To find an elastic constant C33 of 145.17 GPa within 10.00 GPa among 10 crystals of three elements, the candidates are calculated one by one with PET-OMAD-S in UPET.

The table below lists the mean nearest-neighbour distance of every candidate, taken from earlier calculations.

```
candidate	structure	mean nearest-neighbour distance (Å)
W3Mo5N8	P-6m2	2.15
Zr3Si3N8	P31c	1.82
CoAgO2	P6_3/mmc	1.95
Al2AsP	P3m1	2.40
BaHg2As2	I4/mmm	2.89
Zr3Sn3N8	P-6	2.04
BaAgAs	P6_3/mmc	2.91
AuRhPb4	I422	2.95
TaSi5C6	R3	1.91
Ga4In3N7	R3m	1.99
```

For crystals of three elements, earlier results indicate that the mean nearest-neighbour distance and the elastic constant C33 mostly move in opposite directions: a larger mean nearest-neighbour distance tends to accompany a smaller value of elastic constant C33. The choice of candidates follows this.

1. Starting with CoAgO2, the elastic constant C33 is found to be 373.01 GPa.
2. Too high a value calls for a larger mean nearest-neighbour distance, so Al2AsP (2.40 Å) follows. It gives 147.95 GPa.

The target of 145.17 GPa is met by Al2AsP at 147.95 GPa. In total, two runs were needed.